A band gap of 0.6 eV, to within 0.1 eV, is sought among 11 crystals that contain phosphorus. One candidate at a time is calculated with PBE+D3 in GPAW 26.7.0. Prior to these calculations, all structures were relaxed using PBE. The mean atomic mass of each candidate is already known and is listed below.

| candidate | mean atomic mass (u) |
|---|---|
| Ga6SbAs4P (R3) | 72.56 |
| AlInP2 (F-43m) | 50.94 |
| CeAsP (P4/nmm) | 82.01 |
| Al2InP2N (I-4m2) | 40.79 |
| Al2Ga3Sb2As2P (Cm) | 68.75 |
| GaIn3P4 (P-43m) | 67.26 |
| Ga8SbAsP6 (Cm) | 58.77 |
| AlGaIn6P8 (P1) | 64.59 |
| GaInAsP (Pc) | 72.61 |
| BaCa2AsP (P4mm) | 64.68 |
| Al2GaAs2P (Imm2) | 50.75 |

Earlier results for crystals that contain phosphorus show that a higher mean atomic mass mostly goes with a smaller band gap. This is used to guide the choice of candidates.

1. The search is begun with BaCa2AsP, for which 1.6 eV is obtained.
2. Too high a value calls for a higher mean atomic mass, and CeAsP, with 82.01 u, is calculated next, yielding 0.0 eV.
3. A straight line through the last two results puts the target at a mean atomic mass of about 75.51 u. Of the remaining candidates, GaInAsP comes nearest (72.61 u) and gives 0.3 eV.
4. Since the result is too low, a lower mean atomic mass is required. The candidate GaIn3P4 (67.26 u) gives 0.6 eV.

The search is ended here, since this crystal is the one sought. It was found after four runs.